**Finding the thickness of a film with (10-10) faces that gives Ru (hcp) a target density of states near the Fermi level**

The question is which thickness of a film with (10-10) faces brings the density of states near the Fermi level of Ru (hcp) to 1.303 states/eV per atom within 0.020 states/eV per atom. I calculate this with PBEsol in Quantum ESPRESSO. I could only run the calculations at 4.7, 9.3, 14 and 18.6 Å.

My first run is at 4.7 Å and yields 1.349 states/eV per atom. At the extreme setting used first, the computed value is too high. The remaining settings lie on a single side, and 9.3 Å is taken next. It gives 1.309 states/eV per atom. With this, the search is done. The result is within the tolerance, and it took two runs.